## Lattice parameter b of Ge5Sn3 (Pm) as a function of pressure

This entry determines the pressure at which the lattice parameter b of Ge5Sn3 (Pm) reaches 4.2541 Å, within 0.0030 Å, using vdW-DF-cx calculations in SIESTA. The data cover the settings 0, 0.5, 1 and 2 GPa and no others.

A first calculation at 1 GPa returns 4.2760 Å.

So far the result is too high, and pressure usually shortens the lattice parameters. The search therefore moves to 2 GPa, which gives 4.2528 Å.

Here the result is close enough to 4.2541 Å to fall within the tolerance, which ends the search.

An exact value of 4.2541 Å corresponds, by interpolation, to about 1.944 GPa.